This section searches 14 crystals that contain phosphorus for a crystal with a maximum zone-centre phonon frequency without LO shift of 712.11 cm⁻¹, allowing a deviation of 20.00 cm⁻¹. Calculations with SCAN in VASP are carried out for one candidate after another.

The following table summarizes the mean nearest-neighbour distance of the candidates, as obtained in earlier calculations.

| candidate | mean nearest-neighbour distance (Å) |
|---|---|
| In2SbP (P-4m2) | 2.646 |
| BP (zinc blende) | 1.959 |
| Ga2SbP (P-4m2) | 2.467 |
| Al4As3P (P-43m) | 2.413 |
| In4As3P (P-43m) | 2.593 |
| AlP (zinc blende) | 2.367 |
| Al2GaAsP2 (I-4m2) | 2.382 |
| Al2InAsP2 (I-4m2) | 2.420 |
| GaB3P4 (P-43m) | 2.045 |
| BP (wurtzite) | 1.953 |
| InP (zinc blende) | 2.549 |
| SnP (rock salt) | 2.778 |
| GaP (zinc blende) | 2.362 |
| Al2BAsP2 (I-4m2) | 2.233 |

Earlier results for crystals that contain phosphorus show that those with a larger mean nearest-neighbour distance mostly have a lower maximum zone-centre phonon frequency without LO shift. This guides the choice of candidates.

The search begins with Al2BAsP2, and the calculation gives 649.89 cm⁻¹.

Because the last result is too low, the search moves to a crystal with a smaller mean nearest-neighbour distance, namely BP (zinc blende) (1.959 Å). The result is 837.15 cm⁻¹.

A linear estimate from the last two results suggests a mean nearest-neighbour distance of roughly 2.142 Å. The closest remaining candidate is GaB3P4 (2.045 Å), which yields 722.50 cm⁻¹.

That result is within the tolerance, so this is the crystal that was sought.